The target is a density of 6.986 g/cm³ for Zr3HfO8 (I-42m), with a tolerance of 0.004 g/cm³. The setting varied is strain along [001] under uniaxial stress. Each run is a SevenNet-0+D3(BJ) calculation in SevenNet. No setting other than 0, +0.5, +1 and +1.5 % is open for a run.

The first run, at +0.5 %, gives 7.038 g/cm³. The last result was too high. The choice of the next setting follows from the fact that stretching a crystal usually lowers its density. That setting is +1.5 %. It yields 6.984 g/cm³. That is within the allowed distance from 6.986 g/cm³. The search is complete. By interpolation, exactly 6.986 g/cm³ corresponds to about +1.463 %.